Tuning the strain normal to the plane of FeSbO2F2 (C2/c) by biaxial strain in the (001) plane

Search over biaxial strain in the (001) plane for FeSbO2F2 (C2/c). Goal: strain normal to the plane = −0.9 % within 0.1 %. Runs: PET-OMat-S, UPET. Runs are available only at -1.6, -0.8, +0.8 and +1.6 %.

Run 1, at +0.8 %: −0.5 %. +1.6 % was chosen next because a crystal that is stretched in a plane usually gets thinner across it and the value so far is too high. It gives −0.9 %. This is within the tolerance around the target of −0.9 %, so the search ends here after two runs.